Among 8 crystals of three elements, which one has a density of states at the Fermi level of 0.39 states/eV per atom, to within 0.01 states/eV per atom? Each candidate is calculated in turn with r2SCAN+SOC, using the unnamed code. Structural relaxation was done beforehand, with PBEsol.

The table below lists the mean atomic mass of each candidate, which is already known.

| candidate | structure | mean atomic mass (u) |
|---|---|---|
| TiNbGe2 | Amm2 | 71.51 |
| TaNbN2 | P-6m2 | 75.47 |
| Ga2BiSb | R3m | 117.55 |
| HfTiGe2 | P2_1/m | 92.90 |
| Zn2AsI | P-6m2 | 83.15 |
| HfTiSi2 | P2_1/m | 70.63 |
| Al2BiP | R-3m | 73.48 |
| K2WCl6 | Fm-3m | 52.75 |

Among crystals of three elements, a higher mean atomic mass has mostly gone with a lower density of states at the Fermi level in earlier results. This helps us decide which candidate to try.

First, K2WCl6 is calculated, giving a density of states at the Fermi level of 1.10 states/eV per atom. This is too high, so the next candidate should have a higher mean atomic mass: HfTiGe2, with 92.90 u. It gives 0.17 states/eV per atom. From a straight line through the two most recent results, we need a mean atomic mass of about 83.40 u. Zn2AsI, with 83.15 u, is the closest of the remaining candidates and gives 0.17 states/eV per atom. To bring the value up, we pick a crystal with a lower mean atomic mass: TiNbGe2, at 71.51 u. This gives 0.39 states/eV per atom. That matches the target of 0.39 states/eV per atom within the tolerance, and the search is complete after four runs.